**Locating the biaxial strain in the (001) plane at which MgScS2I (I-4m2) attains a given volume per atom**

Using r2SCAN in VASP 6.6.1, we determined the biaxial strain in the (001) plane required for the volume per atom of MgScS2I (I-4m2) to equal 27.072 Å³ within 0.040 Å³. Runs are available at -1.5, -0.75, 0, +0.75 and +1.5 % and at no other settings.

The first calculation, at 0 %, gave 26.869 Å³.
It is known that stretching a crystal usually gives it more volume. With the current value too low, the search moved to +1.5 %, where the result was 27.240 Å³.
A linear estimate based on the last two runs places the target near +0.82 %. We therefore calculated at +0.75 %, the closest available setting, and obtained 27.058 Å³.
The result is within the tolerance, and no further runs were needed. In total the search took three runs.

The table below lists all runs described above in the order in which they were carried out.

```
strain (%),volume per atom (Å³)
0,26.869
1.5,27.240
0.75,27.058
```